## Screening sheets that contain sulfur by minimum direct gap

The question is which of 11 sheets that contain sulfur has a minimum direct gap of 1.616 eV, within 0.050 eV. We calculate the minimum direct gap one candidate at a time with rev-vdW-DF2 in VASP 6.6.1. For each candidate, the mean nearest-neighbour distance from earlier calculations is listed below.

| candidate | form | mean nearest-neighbour distance (Å) |
|---|---|---|
| HfSn2Se5S | single layer | 2.66 |
| ZnPS3 | single layer | 2.15 |
| ZnSnSeS | 2 layers | 2.50 |
| GaInS2 | turned 180°, S over a hollow | 2.45 |
| HfSn2SeS5 | 2 layers | 2.57 |
| Ga3In3Se4S2 | 2 layers | 2.50 |
| Sb4Se3S3 | 2 layers | 2.62 |
| SrBiS2F | single layer | 2.56 |
| CdSnS2 | 2 layers | 2.56 |
| SnPS3 | 2 layers | 2.22 |
| Hg4TeSO8 | single layer | 1.82 |

Within sheets that contain sulfur, the minimum direct gap is mostly smaller when the mean nearest-neighbour distance is larger, based on earlier results. We lean on that here. Starting with ZnPS3, we get a minimum direct gap of 2.533 eV. Too high. Next is CdSnS2, whose mean nearest-neighbour distance is larger at 2.56 Å, and it gives 0.682 eV. The straight line through the two most recent results hits the target at about 2.35 Å in mean nearest-neighbour distance. Nearest remaining is GaInS2, at 2.45 Å, giving 1.370 eV. The result is below target, so a smaller mean nearest-neighbour distance is called for. SnPS3 has 2.22 Å and comes out at 1.734 eV. That wraps up the search. Going by the results so far and the rule we used to guide it, the crystal we want should have a mean nearest-neighbour distance between 2.22 Å and 2.45 Å, but none of the untried candidates falls in that range. The closest result was SnPS3's, at 1.734 eV.